The volume per atom of ScNbGe2O8 (I-4) as a function of strain along [001] under uniaxial stress

At which strain along [001] under uniaxial stress does the volume per atom of ScNbGe2O8 (I-4) reach 10.08 Å³, within 0.01 Å³? We answered this with calculations using PBEsol in VASP. Calculations are available only at -1, 0, +1 and +2 %, so the answer is limited to these settings.

We started at −1 %, which gives 9.91 Å³. It is known that stretching a crystal usually gives it more volume. As the value so far is too low, the search turned to 0 %, where the result was 9.96 Å³. By a linear estimate from the last two results the target lies near +2.4 %, so the next run was at +2 %, the closest available, giving 10.08 Å³. With this the target of 10.08 Å³ is met within the tolerance, and the search is complete.